Among 8 crystals of space group I-4 that contain oxygen, one is to be found whose band gap equals 3.33 eV within a tolerance of 0.10 eV. The candidates are calculated one after another, with PBE in GPAW. The following table gives the known mean atomic mass of every candidate.

```
candidate,mean atomic mass (u)
InAgW2O8,59.86
BaSrHfTiO6,54.73
Zr2HfTiO8,44.73
ZnSO4,26.91
TaOsBi2O8,76.43
CaHfTiPbO6,56.96
AgMo2BiO8,53.06
ZrHfGeSnO8,49.09
```

The selection is guided by earlier results for crystals of space group I-4 that contain oxygen, in which a higher mean atomic mass mostly accompanies a smaller band gap.

BaSrHfTiO6 is calculated first. The result is 2.51 eV. As the result is too low, Zr2HfTiO8 is taken next, its mean atomic mass of 44.73 u being lower. The calculation gives 3.37 eV. This crystal is therefore the one sought, and the search is ended.